The pressure required for a chosen entropy at 298 K in Au (fcc)

Question: at which pressure does the entropy at 298 K of Au (fcc) reach 47.1 J/(K·mol of atoms), within 0.3 J/(K·mol of atoms)? We answer it with calculations using PBEsol in Quantum ESPRESSO. The available settings are 0, 3, 6 and 12 GPa. There are no runs at any other setting.

We start at 0 GPa. That gives 47.9 J/(K·mol of atoms). We started at one end of the settings and landed too high. So the search continues on the only side left, with 3 GPa, giving 46.6 J/(K·mol of atoms). No available setting hits 47.1 J/(K·mol of atoms) within the tolerance. The two neighbours 0 GPa and 3 GPa bracket it, and of these 3 GPa is closer, at 46.6 J/(K·mol of atoms). Linear interpolation between them puts the target at about 1.8 GPa.